We looked for the pressure at which the density of SrZr3O6 (R32) comes to 6.357 g/cm³, give or take 0.030 g/cm³. All runs were done with PBEsol in Quantum ESPRESSO 7.5. The available runs cover 0, 5, 10 and 15 GPa, and nothing in between or beyond.

The search begins at 5 GPa, with a result of 6.030 g/cm³.

The value so far is too low. Since pressure raises the density, the next setting to try is 15 GPa, which gives 6.353 g/cm³.

That result is within the tolerance, which ends the search.